### Pressure that gives PtS (P4_2/m) the wanted density

The workflow varies the pressure for PtS (P4_2/m). It stops when the calculated density is within 0.03 g/cm³ of 11.15 g/cm³. All runs use PBEsol in the unnamed code. The available settings are limited to -2, -1, 0, 0.3, 0.7, 1.5, 3, 5, 7.5 and 10 GPa.

The first run is at -2 GPa. It gives 11.08 g/cm³.

The current value is too low. It is known that pressure raises the density. The search therefore moves to 0.7 GPa, which gives 11.26 g/cm³.

Fitting a straight line to the last two runs gives an estimate of -0.95 GPa. The run is made at -1 GPa, the nearest available setting. The result is 11.15 g/cm³.

The target of 11.15 g/cm³ is reached within the tolerance. The search stops after three runs.